# Searching crystals that contain tellurium for a given density

This entry searches 10 crystals that contain tellurium for one with a density of 4.72 g/cm³, within 0.10 g/cm³. Each candidate is calculated in turn with SevenNet-0 in SevenNet 0.13.0.

To guide the choice, the mean atomic mass is known for all candidates:

\begin{tabular}{lrr}
\hline
candidate & structure & mean atomic mass (u) \\
\hline
Zn3Te2Se & Imm2 & 88.4 \\
Mg6Te5Se & C2/m & 71.9 \\
In2Pt8Te & P4/mmm & 174.4 \\
Na2Ag2TeSe & P4/nmm & 78.0 \\
Cd3Pb3Te3SeS2 & Cm & 123.7 \\
Pb3TeSe2 & P2\_1/m & 151.2 \\
Cd4Te3Se & Pmm2 & 113.9 \\
PtPb3Te2Se2 & Pm & 153.7 \\
LiInTe2 & R3m & 94.2 \\
Cs2TeI6 & Fm-3m & 128.3 \\
\hline
\end{tabular}

In earlier results for crystals that contain tellurium, the ones with a higher mean atomic mass mostly had a higher density as well. This serves as a guide for the search.

First up is PtPb3Te2Se2, with a result of 8.29 g/cm³. Since the result is above the target, a crystal with a lower mean atomic mass comes next. Cd3Pb3Te3SeS2, at 123.7 u, gives 7.32 g/cm³. That is above the target. Next comes LiInTe2, with a lower mean atomic mass of 94.2 u, and it gives 4.69 g/cm³. That matches 4.72 g/cm³ within the tolerance, so this crystal is the one sought, found after three runs.